Problem: which of 8 crystals that contain titanium has a density of states at the Fermi level of 0.604 states/eV per atom, within 0.010 states/eV per atom? We calculate the density of states at the Fermi level one candidate at a time, with PBEsol in Quantum ESPRESSO. The crystal structures were relaxed beforehand with PBE.

Each candidate's mean atomic mass is given below. These values are known before the search begins.

| candidate | structure | mean atomic mass (u) |
|---|---|---|
| HfTiN2 | P-6m2 | 64 |
| TiAl6W | P4/mmm | 49 |
| TiAl6Mo | P4/mmm | 38 |
| TiNbAl6 | P4/mmm | 38 |
| TiIrSi2 | Pmn2_1 | 74 |
| Ti2TaMoCN3 | P3m1 | 53 |
| HfTi2CN2 | I4/mmm | 52 |
| TiTaAl6 | P4/mmm | 49 |

For crystals that contain titanium, earlier results link the mean atomic mass to the density of states at the Fermi level. A higher mean atomic mass mostly comes with a higher density of states at the Fermi level. The search follows this trend.

We start with HfTi2CN2. The calculation gives 0.385 states/eV per atom.

That value is too low. A higher mean atomic mass should help, so we try TiIrSi2 (74 u). The result is 0.608 states/eV per atom.

That is close enough to 0.604 states/eV per atom. This crystal is our answer.